Among 11 crystals that contain carbon, one with a minimum direct gap within 0.20 eV of 5.12 eV is sought. Calculations with LDA in SIESTA are run for one candidate at a time. Listed below is the volume per atom of the candidates, as found in earlier calculations.

| candidate | structure | volume per atom (Å³) |
|---|---|---|
| HfSiC2 | R3m | 12.724 |
| KAlC2O6 | R-3 | 10.820 |
| MgSiSeC | R3m | 18.174 |
| K2PdC2 | P-3m1 | 22.332 |
| TiSi3C4 | P3m1 | 10.865 |
| ZrC | zinc blende | 15.791 |
| TaBiC2 | R3m | 18.371 |
| RbAlC2O6 | R-3 | 11.591 |
| CsAlC2O6 | R-3 | 12.431 |
| CuCSN | P6_3mc | 16.178 |
| LiAlC2O6 | R-3 | 8.255 |

Within crystals that contain carbon, earlier results point to a smaller minimum direct gap for those with a larger volume per atom, in most cases. This serves as a guide in the search. For TaBiC2, the first candidate, the result is 1.16 eV. Since the value is below the target, a candidate with a smaller volume per atom is chosen: KAlC2O6, at 10.820 Å³. Its result is 4.96 eV. This crystal is the one that was looked for, found after two runs.